The question addressed here is which biaxial strain in the (001) plane gives ZrHfNb2O8 (Pmm2) a strain normal to the plane of -0.216 %, with a tolerance of 0.050 %. The answer is obtained from PET-MAD-S 1.6 calculations in UPET. Calculations are available only at the following settings: -1, -0.5, +0.5 and +1 %.

A first calculation is carried out at -1 %. It gives 0.507 %. The present value is too high. As a crystal that is stretched in a plane usually gets thinner across it, the appropriate next setting is -0.5 %. The calculation at this setting gives 0.237 %. Fitting a straight line to the two most recent runs gives an estimate of about +0.34 %. The nearest setting that can be used is +0.5 %, where the result is -0.240 %. The result matches the target within the tolerance, and the workflow stops after three runs.